Picking one of the films with (110) faces that contain nitrogen by its density of states near the Fermi level

We have 10 films with (110) faces that contain nitrogen. We want one with a density of states near the Fermi level of 0.87 states/eV per atom, give or take 0.02 states/eV per atom. Each candidate is calculated separately with PBE in Quantum ESPRESSO 7.5.

The next table shows one known value per candidate. It is the mean nearest-neighbour distance, taken from earlier calculations.

| candidate | crystal structure | film | mean nearest-neighbour distance (Å) |
|---|---|---|---|
| NbMnN(110) | I4_1md | 7.4 Å | 1.95 |
| Ti4CN3(110) | P4/mmm | 4.3 Å | 2.06 |
| ZrInCN(110) | – | 9 Å, In at the surface | 2.21 |
| Hf3TiC2N2(110) | P4mm | 9.1 Å | 2.16 |
| VMnN(110) | I4_1md | 7.0 Å | 1.87 |
| Zr2HfTi2N5(110) | I4/mmm | 8.9 Å | 2.13 |
| MoN(110) | I4/mmm | 6.0 Å | 2.02 |
| TiNbCN(110) | P4/mmm | 6.6 Å | 2.12 |
| HfTi2N3(110) | I4/mmm | 8.7 Å | 2.08 |
| Ti3Ta2N5(110) | – | 8 Å, Ta at the surface | 2.11 |

For films with (110) faces that contain nitrogen, a larger mean nearest-neighbour distance mostly goes with a lower density of states near the Fermi level. Earlier results show this. It helps us pick the next candidate.

The first candidate is HfTi2N3(110). Its density of states near the Fermi level comes out as 0.49 states/eV per atom.

This result is too low. So we pick a crystal with a smaller mean nearest-neighbour distance. We choose VMnN(110), whose mean nearest-neighbour distance is 1.87 Å. It gives 0.88 states/eV per atom.

That is a match. The crystal meets the target of 0.87 states/eV per atom, and the search ends after two runs.